The question was which of 9 crystals that contain gallium has a band gap of 0.331 eV, within 0.040 eV. The band gap had to be calculated with PBEsol in VASP for one candidate at a time. Each candidate's mean atomic mass, known in advance, is given below:

```
candidate      structure  mean atomic mass (u)
LiGaSeS             P2/m                 46.92
Al4Ga2Sb3As2P         Pm                 66.12
GaInCu2O4           C2/m                 46.95
Ga3In2Sb3N8           Pm                 57.26
Ga3AsP2             Imm2                 57.67
Ga3In4Sb7            R3m                108.63
LiGaTeS             Aem2                 59.08
GaCuTeSe            P3m1                 84.96
GaIn3Sb2AsP         Pmm2                 95.45
```

In earlier results for crystals that contain gallium, the mean atomic masses and band gaps mostly move in opposite directions, a higher mean atomic mass going with a smaller band gap. I used this when choosing among the candidates. The search began with LiGaSeS, which gave 0.800 eV. That is too high, so I took a crystal with a higher mean atomic mass next: Al4Ga2Sb3As2P, with a mean atomic mass of 66.12 u. It gave 0.305 eV. The search can stop here, as this crystal matches the target value, 0.331 eV.